The question is which of 10 point defects in crystals that contain ruthenium has a defect formation energy of 3.99 eV. A tolerance of 0.10 eV is allowed. Each candidate is calculated one at a time with PBE in VASP 6.6.1. From earlier calculations we have the following maximum shifts of a host atom.

| candidate | crystal structure | defect | max. shift of a host atom (Å) |
|---|---|---|---|
| IrRu | P4/mmm | Ru-on-Ir antisite, cell of 32 atoms | 0.0 |
| MgRuN2 | R3m | H interstitial, cell of 29 atoms | 0.2 |
| Al4CoNiRu2 | R-3m | Al-on-Co antisite, cell of 32 atoms | 0.1 |
| TiTaRu2 | P4/mmm | Ta-on-Ru antisite, cell of 32 atoms | 0.0 |
| LiZn2Ru | Heusler | Zn vacancy, cell of 31 atoms | 0.2 |
| BaRu2As2 | I4/mmm | Ba interstitial, cell of 26 atoms | 0.9 |
| Al2Ru | I4/mmm | Ru vacancy, cell of 26 atoms | 0.1 |
| Pt2Ru | Immm | Pt vacancy, cell of 26 atoms | 0.1 |
| TaNb2Ru9 | P4/mmm | Ta-on-Nb antisite, cell of 24 atoms | 0.0 |
| Al3NiRu | I4mm | Al vacancy (next to 2 Al, 4 Ni and 4 Ru), cell of 24 atoms | 0.5 |

Among point defects in crystals that contain ruthenium, a larger maximum shift of a host atom mostly goes with a higher defect formation energy. Earlier results show this. We use it to pick the next candidate.

1. The Pt vacancy in Pt2Ru is calculated first. Its defect formation energy is 1.41 eV.
2. Too low. The next candidate needs a larger maximum shift of a host atom. We take the Ba interstitial in BaRu2As2, at 0.9 Å. The result is 3.95 eV.

This crystal is the one we were looking for. The search ends.